At what strain along [001] under uniaxial stress does CsBaI3 (Pnma) reach a volume per atom of 50.38 Å³, to within 0.03 Å³? To find out, we run r2SCAN calculations in VASP at several settings. Calculations are possible at -2.25, -1.5, -0.75 and 0 %, and at no other settings.

Our first setting is -0.75 %, which gives 50.63 Å³.

So far the value is too high, and stretching a crystal usually gives it more volume. That points to -2.25 % as the next setting, and it gives 50.31 Å³.

The results at -2.25 % and -0.75 % lie on either side of the target. A run at -1.5 %, between them, gives 50.47 Å³.

This search finishes without a setting inside the tolerance. The target of 50.38 Å³ sits between the results of the neighbouring settings -2.25 % and -1.5 %. The better of the two is -2.25 %, giving 50.31 Å³, and a straight line between them meets the target at roughly -1.92 %.

All runs are summarised in the following table, kept in the order in which they ran.

| strain (%) | volume per atom (Å³) |
|---|---|
| -0.75 | 50.63 |
| -2.25 | 50.31 |
| -1.5 | 50.47 |